The task is to find which of 10 crystals that contain lanthanum has a Young's modulus of 120 GPa, within 5 GPa. Single-candidate runs with PET-OMat-S in UPET are used. Values of the volume per atom from earlier calculations are given for each candidate in the table below.

| candidate | volume per atom (Å³) |
|---|---|
| La2Sn (P6_3/mmc) | 32.1 |
| Ba2LaAl3O9 (P-3m1) | 11.9 |
| LaSb (rock salt) | 35.1 |
| LaMn4In8 (I4/mmm) | 19.3 |
| La2CuRuSb4 (P-4m2) | 25.4 |
| LaPt2Si (R-3m) | 20.6 |
| LaYGa4Rh6 (P6/mmm) | 17.6 |
| LaZnCo2Ni2 (Ama2) | 14.9 |
| RbKLa2S4 (C2/m) | 30.3 |
| LaNiBi (half-Heusler) | 25.5 |

Trend for crystals that contain lanthanum from earlier results: larger volume per atom, mostly lower Young's modulus. The search follows this trend.

La2Sn is taken first. Result: 53 GPa. This is too low, so a crystal with a smaller volume per atom is next: LaPt2Si, with a volume per atom of 20.6 Å³. It gives 87 GPa. The result is too low. LaZnCo2Ni2, with a smaller volume per atom of 14.9 Å³, follows and gives 122 GPa. This is within the tolerance of the target, so this crystal is the one sought.